At which pressure does the lattice parameter c of GeTe (R3m) reach 10.41 Å, within 0.03 Å? I answer this question with LDA calculations in CP2K. For this question, I am limited to 0, 1.5, 3 and 4.5 GPa.

I start with a run at 0 GPa and obtain 10.51 Å. My result is too high at this point. Since pressure usually shortens the lattice parameters, the next setting should be 3 GPa. It gives 10.22 Å. The linear estimate from the last two runs puts the target at about 1.0 GPa. The nearest setting I can use is 1.5 GPa, and there I get 10.35 Å. No setting meets the tolerance. The target of 10.41 Å lies between the results for 0 GPa and 1.5 GPa, which are neighbours, but neither is close enough. The closest is 1.5 GPa, with 10.35 Å. A straight line between the two results reaches the target at about 0.9 GPa.

To close, I list the runs described above in the table below, kept in the order in which I ran them.

```
pressure (GPa)  c (Å)
0               10.51
3               10.22
1.5             10.35
```